Which share of Cl replaced by Br gives AcClO (P4/nmm) a lattice parameter a of 4.294 Å? The tolerance is 0.002 Å. Runs with r2SCAN in the unnamed plane-wave code settle this. Runs are available only at the following settings: 0, 25, 50, 75 and 100 %.

The first run, at 100 %, gives 4.307 Å. The first setting tried was the outermost one available. The value it produced was too high. Only one direction is left open. The next run uses 50 % and returns 4.278 Å.

A linear estimate from the last two runs puts the target near 78 %. The run is made at 75 %, the closest setting. The result is 4.294 Å. This value counts as a match for the target of 4.294 Å. The search ends here.